ReMoS4 (R3m): choosing the pressure to reach a target lattice parameter a

The target is a lattice parameter a of 3.1505 Å for ReMoS4 (R3m), with a tolerance of 0.0030 Å. We vary the pressure and calculate each setting with rev-vdW-DF2 in VASP. We can run the calculation at 0, 1.5, 3 and 6 GPa, and at no other setting.

We start at 3 GPa and obtain 3.1366 Å. The result so far is too low, and pressure usually shortens the lattice parameters. On that basis the search continues with 0 GPa, which returns 3.1739 Å.

A linear estimate from the last two runs puts the target near 1.9 GPa. We run at 1.5 GPa, the closest setting available, and get 3.1522 Å. Since this is within the tolerance, we stop here.